# Memo: biaxial strain in the (001) plane needed to reach a target density for Si7Ge (P-43m)

Question: at which biaxial strain in the (001) plane does the density of Si7Ge (P-43m) reach 2.78 g/cm³, within 0.01 g/cm³? Calculations with Tersoff in LAMMPS are used to answer it. Runs are available only at -3.6, -2.4, -1.2 and 0 %.

First, at 0 %: 2.75 g/cm³. At this stage the value is too low. Given that stretching a crystal usually lowers its density, -1.2 % is the setting to try. It returns 2.78 g/cm³. Since this is within tolerance, the search ends after two runs.